The aim is to find the pressure at which Bi (R-3m) has a volume per atom of 32.52 Å³, within 0.20 Å³. Each run is a PET-OMAD-S calculation in UPET. Only 0, 1, 2 and 4 GPa are possible as settings for the runs.

At 0 GPa, the first value is 34.40 Å³. So far the result is too high. It is known that pressure lowers the volume per atom. This points to 2 GPa as the next setting, which gives 32.65 Å³. This is within the tolerance, and the search ends after two runs.